### Biaxial strain in the (110) plane and the density of ZnGeP2 (I-42d)

Target: a density of 4.114 g/cm³ ± 0.004 g/cm³ for ZnGeP2 (I-42d), by adjusting the biaxial strain in the (110) plane. Calculations: PET-OMat-S, UPET 0.3.1. Only the settings -1.5, -1, -0.5 and 0 % are available for runs.

We start at 0 % and obtain 4.054 g/cm³.
The current result is too low, and stretching a crystal usually lowers its density. The search therefore moves to -0.5 % and obtains 4.084 g/cm³.
A straight line through the last two runs reaches the target at about -1.00 %. The nearest available setting is -1 %, which gives 4.115 g/cm³.
The result lies within the tolerance, and the search ends after three runs.